We determine the biaxial strain in the (0001) plane at which the strain normal to the plane of NbWS4 (P-6m2) reaches −0.087 % to within 0.020 %, using PBE+D3(BJ) calculations performed with VASP. Calculations could be carried out only at -1, -0.5, +0.5 and +1 %.

The first run, at −0.5 %, gives 0.098 %.

The value obtained so far is too high. Since a crystal that is stretched in a plane usually gets thinner across it, the next run used +0.5 %, which gave −0.100 %.

The value thus meets the target of −0.087 % within the stated tolerance, and the search ends here after two runs.

From the interpolated results, exactly −0.087 % corresponds to a setting of about +0.434 %.